My question here is simple: what pressure brings the maximum atomic spin moment of CaMn2AsP (P3m1) to 3.35 μB, give or take 0.02 μB? To find out, I ran PBE calculations in Quantum ESPRESSO. I could only run the calculations at 0, 2, 4 and 8 GPa, so the answer has to come from those settings.

I started at 0 GPa and got 3.46 μB.

At the edge of the available range, the first setting gives a value above the target. The search is thus restricted to one side. Setting 4 GPa is tried next and yields 3.23 μB.

The linear estimate from the last two runs is about 1.9 GPa. The nearest setting I can use is 2 GPa, which gives 3.35 μB.

This falls within the tolerance, and I stopped there.

The table below lists every run I have just described, in the order in which I carried them out.

| pressure (GPa) | max. spin moment of an atom (μB) |
|---|---|
| 0 | 3.46 |
| 4 | 3.23 |
| 2 | 3.35 |